# Finding the biaxial strain in the (001) plane that gives GeSn (zinc blende) a chosen strain normal to the plane

The question here is at which biaxial strain in the (001) plane the strain normal to the plane of GeSn (zinc blende) comes to 2.6 %, to within 0.3 %. Calculations with PBEsol in Quantum ESPRESSO are used to find it. We are restricted here to a fixed set of settings, namely -3, -1.5, +1.5 and +3 %.

Our starting point is +3 %. There the result is -2.8 %. We know that a crystal that is stretched in a plane usually gets thinner across it. With the current value too low, this points to -1.5 % as the next setting, and the run there gives 1.4 %. If we draw a straight line through the last two results, it meets the target near -2.8 %. We therefore run at -3 %, the closest available setting, and obtain 2.8 %. Since this falls within the tolerance, the search ends after three runs.